Question for this entry: which of the 11 crystals of space group F-43m reaches a formation energy of -1.53 eV/atom (within 0.07 eV/atom)? Each candidate gets its own PBE+U calculation in VASP. Known beforehand for all candidates: the mean atomic mass, as follows.

| candidate | mean atomic mass (u) |
|---|---|
| NiAg4F7 | 52 |
| Eu4TlIr | 167 |
| Na4CrF7 | 23 |
| ZnCr4CoO8 | 33 |
| Mn4ZnCoO8 | 34 |
| MgNi5O8 | 32 |
| Gd4MgPt | 141 |
| Gd4PtPb | 172 |
| EuEr4Rh6Sn18 | 123 |
| CdCo5O8 | 38 |
| VZnNi4O8 | 34 |

Earlier results for crystals of space group F-43m show that those with a higher mean atomic mass mostly have a higher formation energy. I use this to choose the next candidate.

First run: Mn4ZnCoO8, with a formation energy of -1.85 eV/atom. That is too low, so next is a crystal with a higher mean atomic mass: NiAg4F7, at 52 u. It gives -1.46 eV/atom. That matches -1.53 eV/atom within tolerance, so I have my crystal.